The aim here is to find the strain along [111] under uniaxial stress that gives BeS (zinc blende) a phonon-limited electron mobility at 300 K along the stress of 539.11 cm²/(V s) within 5.00 cm²/(V s). All calculations were done with PBEsol in Quantum ESPRESSO 7.5. The mobility also draws on other calculations: HSE06 bands from VASP, and GGA electron–phonon couplings from Quantum ESPRESSO. Only -3, -1.5, 0, +1.5 and +3 % can be used as settings.

I started at 0 %, which gives 573.49 cm²/(V s). Because the result is too high and a single point gives no direction, the next run was at +3 %. It yields 484.20 cm²/(V s). A linear estimate from the last two points gives about +1.2 %, so I chose the nearest available setting, +1.5 %. This yields 539.82 cm²/(V s). This is within the tolerance of the target, so I stopped the search here.

The table below lists all runs described above, in the order in which I carried them out.

| strain (%) | phonon-limited electron mobility at 300 K along the stress (cm²/(V s)) |
|---|---|
| 0 | 573.49 |
| 3 | 484.20 |
| 1.5 | 539.82 |